The biaxial strain in the (001) plane is sought at which the band gap of Ga3AlAs4 (P-4m2) comes to 2.28 eV, within 0.02 eV. The band gap is calculated with PBE0+D4 in the unnamed plane-wave code. Structures: relaxed with PBEsol before these calculations. Restriction: the setting is limited to -1, 0, +1 and +2 %.

First result, at 0 %, is 2.19 eV.

The value is too low. One run does not give the direction, so a second run follows at +1 %: 2.02 eV.

Wrong direction. Next run on the other side, at -1 %: 2.28 eV.

The result lies within the tolerance around the target 2.28 eV. The search stops after three runs.